Selecting from crystals of space group R3m by maximum zone-centre phonon frequency without LO shift

The question here is which of 9 crystals of space group R3m has a maximum zone-centre phonon frequency without LO shift of 898.1 cm⁻¹, within 20.0 cm⁻¹. The maximum zone-centre phonon frequency without LO shift is calculated for one candidate at a time with SevenNet-l3i5 in SevenNet 0.13.0.

For each candidate, the mean nearest-neighbour distance is known from previous calculations. The values are as follows.

```
candidate	mean nearest-neighbour distance (Å)
ZrSnPb2O6	2.1489
CoNiRu2Si8	2.3538
Ti2Cr2MoN5	2.0744
TiWC	2.1064
Si4PbC5	1.9308
HgSiSnO	2.2621
InTlSeS	2.8662
RbLiTa2O6	2.0300
K2Nb2Se3O3	2.4568
```

Earlier results for crystals of space group R3m indicate that a larger mean nearest-neighbour distance mostly goes with a lower maximum zone-centre phonon frequency without LO shift, and the workflow uses this to choose among the candidates.

The first calculation, for TiWC, yields 551.5 cm⁻¹.

This is too low, so the next candidate should have a smaller mean nearest-neighbour distance. The choice is RbLiTa2O6, whose mean nearest-neighbour distance is 2.0300 Å, and it gives 900.9 cm⁻¹.

This crystal satisfies the target within the tolerance, which ends the search after two runs.